# A crystal among crystals that contain selenium with the target minimum direct gap

Here is how I searched 14 crystals that contain selenium for a minimum direct gap of 2.7 eV, to within 0.1 eV. Each candidate was calculated separately with SCAN in VASP 6.6.1. All structures had been relaxed with r2SCAN first, and I used them as they were. I already had the mean atomic mass for all of them:

| candidate | structure | mean atomic mass (u) |
|---|---|---|
| Pb5TeSe2S2 | I-4m2 | 138.57 |
| Pb4Te3Se | C2/m | 161.32 |
| Zn5Te2Se2S | Imm2 | 77.21 |
| Zn7Te5SeS | Cm | 86.19 |
| Hf4TeSe2S5 | Cm | 96.65 |
| Zr3TiSe8 | Pmm2 | 79.44 |
| BiPSe4 | Cmcm | 92.64 |
| Zn2TeSe | Pm | 84.33 |
| LiInSe2 | Pna2_1 | 69.93 |
| Mg7Te5SeS | Cm | 65.65 |
| Sb2Se3 | Pnma | 96.09 |
| SiGeSnSe6 | Cc | 77.03 |
| Mg6Te5Se | Cmmm | 71.90 |
| Zn4Te3Se | I-42m | 90.41 |

I chose with one rule in mind: for crystals that contain selenium, earlier results show the mean atomic mass and the minimum direct gap mostly move in opposite directions, so a higher mean atomic mass points to a smaller minimum direct gap. I began with Hf4TeSe2S5 and found a minimum direct gap of 0.3 eV. Too low. Next I took LiInSe2, whose mean atomic mass is lower (69.93 u), and got 2.1 eV. That was too low. I tried Mg7Te5SeS next, with a mean atomic mass of 65.65 u, which is lower, and found 2.7 eV. So this is the crystal I was looking for, and I stopped after three runs.